Goal: among 11 crystals that contain tin, find one with a minimum direct gap of 1.488 eV (tolerance 0.050 eV). Each candidate is calculated separately in CP2K 2026.2 at the PBE+D3(BJ) level. Before these calculations, all structures had been relaxed using PBEsol.

For each candidate the table gives the mean atomic mass, which is known beforehand.

```
candidate	structure	mean atomic mass (u)
SnO2	P6_3/mmc	50.24
CdSnO3	R-3	55.82
GeSnO4	P-42_1m	42.56
Si2SnO6	C222	30.10
Si2GeSn3N8	Pm	42.64
ZnSnO3	R-3	46.42
GeSnO4	Cmmm	42.56
Li2Sn2O5	Ccc2	36.81
Zn4SiSnO8	I-4	38.31
MgZnSnO4	Imma	38.91
SnSiO4	Cmmm	35.13
```

For crystals that contain tin, earlier results link a higher mean atomic mass with a smaller minimum direct gap in most cases. Candidates are picked with this in mind.

First candidate: SnSiO4, with a minimum direct gap of 2.114 eV.

The result is above target. Next comes GeSnO4 (P-42_1m), whose mean atomic mass is higher at 42.56 u, and it gives 0.965 eV.

Linear estimate: target at a mean atomic mass near 39.18 u. Of the remaining candidates, MgZnSnO4 at 38.91 u comes closest. Result: 1.469 eV.

This is the crystal that was looked for, so the search stops here.